### Target elastic constant C33: a search through crystals of space group P3m1 that contain selenium

Calculations with PBE+D3(BJ) in the unnamed code were run on 13 crystals of space group P3m1 that contain selenium, one at a time, to find one whose elastic constant C33 reached 65.1 GPa within 1.0 GPa. Known from previous calculations, the volume per atom of the candidates was as follows.

```
candidate    volume per atom (Å³)
Ti3SeS5                      18.4
Ga3InSe4                     25.7
Hf3SeS5                      22.1
W2Mo2TeSe6S                  20.0
Sn3SeS5                      23.1
Mo4Te3Se3S2                  20.6
Hf2Se3S                      23.6
TiTeSe                       23.0
In8Se5S3                     28.1
In2SeS                       27.9
ZrHf2Se5S                    23.9
TaWSeS3                      18.7
Ta2Mo2TeSe7                  21.1
```

For crystals of space group P3m1 that contain selenium, earlier results showed volume per atom and elastic constant C33 moving in opposite directions: where the volume per atom was larger, the elastic constant C33 was mostly lower. The candidates were chosen accordingly.

1. Run 1 was on Mo4Te3Se3S2. The elastic constant C33 came to 67.5 GPa.
2. The last result was above the target. Next was Ta2Mo2TeSe7, chosen for its larger volume per atom of 21.1 Å³, and it gave 64.8 GPa.

That matched the target of 65.1 GPa within the tolerance, and the search among crystals stopped here.